Our task is to find the share of As replaced by P at which Al2SbAs (P-4m2) has a mean nearest-neighbour distance of 2.5023 Å, within 0.0010 Å. Calculations with PBE, run in CP2K, will answer it. The choice is restricted to 0, 25, 50, 75 and 100 %, since these are the only settings at which a run can be made.

Our first calculation is made at 100 %. It gives 2.4989 Å. An extreme setting was used first, and it produced a value below what we want. The search can only go one way from there. The next run, with 75 %, gives 2.5024 Å. This is within the tolerance, and the search ends here after two runs.